## Crystals of space group Cm: selection by effective electron mass

Goal: an effective electron mass of 0.260 mₑ, within 0.030 mₑ, among 9 crystals of space group Cm. Method PBEsol, program Quantum ESPRESSO, one crystal per run. Before the runs, all structures had been relaxed with PBE. Known values of band gap from previous calculations, per candidate:

| candidate | band gap (eV) |
|---|---|
| TaNbAl2O8 | 3.69 |
| AlBN2 | 2.09 |
| MgZn3O4 | 1.19 |
| ZnCdSn2O6 | 0.80 |
| Na2LiC3N3O3 | 4.45 |
| Al6Sb3AsP2 | 0.31 |
| NaLi2C3N3O3 | 4.56 |
| ScInN2 | 1.40 |
| Al6Sb3As2P | 0.32 |

Guide for the search: in earlier results for crystals of space group Cm, effective electron mass mostly rises with band gap, a larger band gap going with a larger effective electron mass.

Began with MgZn3O4, which gives 0.195 mₑ.

To bring the result up, AlBN2 is calculated next, with a larger band gap of 2.09 eV. It gives 0.748 mₑ.

Estimate by straight line: band gap ≈ 1.30 eV. Next ScInN2 (1.40 eV): 0.471 mₑ.

After three runs, the search ends here. Judging by the results to date and the rule used to choose candidates, the band gap of the wanted crystal should lie between 1.19 eV and 1.40 eV, but no remaining candidate has a band gap in that interval. The nearest was MgZn3O4, with 0.195 mₑ.